Crystals of four elements selected by their formation energy

The aim is to find, among 12 crystals of four elements, a crystal with a formation energy of −2.878 eV/atom, allowing 0.100 eV/atom. Calculations with SevenNet-l3i5 in SevenNet are done for one candidate after another.

As a starting point, the following table gives the mean nearest-neighbour distance of each candidate, taken from earlier calculations.

| candidate | mean nearest-neighbour distance (Å) |
|---|---|
| HfTiNb2O8 (Pmm2) | 2.0065 |
| GaCoCuSb (Pmc2_1) | 2.4661 |
| Mg2ZnCdSe4 (C2/m) | 2.7390 |
| NaLi3Nb4O12 (R3) | 1.9606 |
| Co3Pd2Si3Ge2 (Cmmm) | 2.3715 |
| K2TaNbS6 (P4/mmm) | 2.6323 |
| ReMoSe2C2 (P2/m) | 2.2112 |
| ZrGe2SnO6 (P4/mmm) | 2.1993 |
| MgIn4CdO8 (F-43m) | 2.1594 |
| Zr2NbSiO8 (Cmmm) | 1.9198 |
| BaSn2PbS6 (P4/mmm) | 2.7194 |
| Zr3Al3Ag2Pd (P-62m) | 2.7023 |

Earlier results give a useful pointer here: among crystals of four elements, those with a larger mean nearest-neighbour distance tend, in most cases, to have a higher formation energy as well.

A first calculation on Zr3Al3Ag2Pd yields −0.477 eV/atom.

Since the value is too high, we move to a crystal with a smaller mean nearest-neighbour distance, namely HfTiNb2O8 at 2.0065 Å. Its result is −2.742 eV/atom.

The last two results, joined by a straight line, point to a mean nearest-neighbour distance of about 1.9647 Å. We take NaLi3Nb4O12, whose mean nearest-neighbour distance of 1.9606 Å is closest, and obtain −2.452 eV/atom.

The result for NaLi3Nb4O12 moved away from the target, against the rule of thumb, so the mean nearest-neighbour distance is evidently not all that matters. The search continues. Being above the target, this result leads us to Zr2NbSiO8, which has a smaller mean nearest-neighbour distance of 1.9198 Å. The calculation returns −2.812 eV/atom.

Since this result falls within the tolerance, this is the crystal that was sought, found after four runs.